The task is to find the biaxial strain in the (10-10) plane at which MgCO3 (R-3c) has a basal-plane lattice thermal conductivity at 300 K of 16.77 W/(m K), to within 0.20 W/(m K). Calculations with PBEsol, run in VASP, are used for this. Runs can be carried out at -0.8, 0, +0.8 and +1.6 %, and at no other setting.

A first calculation at 0 % gives 15.90 W/(m K). With the value below the target and no trend yet known, the next run is at +0.8 %. It yields 14.67 W/(m K).

A straight line through the last two points puts the target near −0.57 %. We run at −0.8 %, the nearest available setting, and obtain 16.79 W/(m K). This agrees with the target of 16.77 W/(m K) to within the tolerance, which ends the search after three runs.